## Pressure as a means of setting the mean nearest-neighbour distance of Al2Ga (I4/mmm)

For Al2Ga (I4/mmm), the question is which pressure brings the mean nearest-neighbour distance to 2.78 Å, within 0.01 Å. This is answered by calculations with PET-OMAD-S in UPET 0.3.1. Runs are limited to 0, 2.5, 5 and 7.5 GPa, and no intermediate settings are available.

Starting at 0 GPa, we obtain 2.83 Å.

Physically, pressure usually brings the atoms closer together. As the value so far is too high, the next run was made with 2.5 GPa, which yields 2.80 Å.

Drawing a straight line through the two most recent points gives about 4.2 GPa for the target. The closest setting we can use is 5 GPa, and it yields 2.78 Å.

This agrees with the target of 2.78 Å within the tolerance, and the search ends after three runs.